**Searching crystals of space group P3m1 for a target net spin moment per atom**

The task is to find, among 9 crystals of space group P3m1, a crystal with a net spin moment per atom of 0.82 μB, to within 0.05 μB. Each candidate is calculated separately with LDA in GPAW 26.7.0. The geometries used here come from earlier relaxations with PBE. Known values of the density of states near the Fermi level from earlier calculations are given for all candidates in the table below.

| candidate | DOS within 0.2 eV of the Fermi level (states/eV per atom) |
|---|---|
| TiMoN2 | 0.564 |
| Co3Rh2Ru | 1.177 |
| Co2NiRh | 1.256 |
| CoCu | 0.629 |
| Co2NiIr | 1.381 |
| MnCoPd | 1.654 |
| MnCoPt | 1.516 |
| AlCoAg | 0.831 |
| CoCuSe2 | 0.969 |

Earlier results for crystals of space group P3m1 suggest a rule. Those with a higher density of states near the Fermi level mostly show a larger net spin moment per atom, and this steers the choice. We start with CoCuSe2 and obtain a net spin moment per atom of 0.26 μB. The result falls short of the target. We pick a crystal with a higher density of states near the Fermi level, Co2NiIr at 1.381 states/eV per atom, and obtain 1.04 μB. The last two results, joined by a straight line, point to a density of states near the Fermi level near 1.265 states/eV per atom. Running Co2NiRh, whose density of states near the Fermi level of 1.256 states/eV per atom is the nearest among those left, gives 1.16 μB. The result for Co2NiRh moved away from the target, against the rule of thumb. The density of states near the Fermi level is therefore not all that counts, and the search goes on. We need a lower value and therefore a lower density of states near the Fermi level. The next candidate, Co3Rh2Ru (1.177 states/eV per atom), yields 0.80 μB. The calculation for Co3Rh2Ru gives 0.80 μB, which meets the target. In total the search needed four runs.